This part searches for a value of the pressure that brings the lattice parameter c of TiTe2 (CdI2 type) to 6.19 Å. Results within 0.01 Å count as a match. The method is PBE+D3(BJ), and the program is VASP. Results can be computed for 0, 1, 2 and 4 GPa, but not for any other setting.

I started at 0 GPa. This gives 6.37 Å. So far the result is too high. Since pressure usually shortens the lattice parameters, the next setting should be 1 GPa. The run with 1 GPa gives 6.31 Å. The last change helped, but the target is still not met. The next setting, 2 GPa, goes further in the same direction. It gives 6.26 Å. A linear estimate from the last two runs puts the target near 3.4 GPa. The closest setting I can use is 4 GPa. The result there is 6.19 Å. This is within the tolerance. The search is complete.